A prescribed minimum direct gap for ZnTe (wurtzite) and the pressure required to reach it

For ZnTe (wurtzite), the pressure is sought at which the minimum direct gap amounts to 1.68 eV, with a tolerance of 0.01 eV. Calculations with SCAN in VASP serve to find it. The settings open to calculation are restricted to 0, 2, 4 and 6 GPa.

The first run, at 6 GPa, gives 1.95 eV. The first run was made at the outermost setting available, and the value it gave lies above the target. Only settings on one side therefore remain, and the next run is made at 2 GPa, which gives 1.82 eV. The change was in the right sense but insufficient. A run further on, at 0 GPa, follows and yields 1.68 eV. This value lies within the tolerance of the target, so the search is concluded after three runs.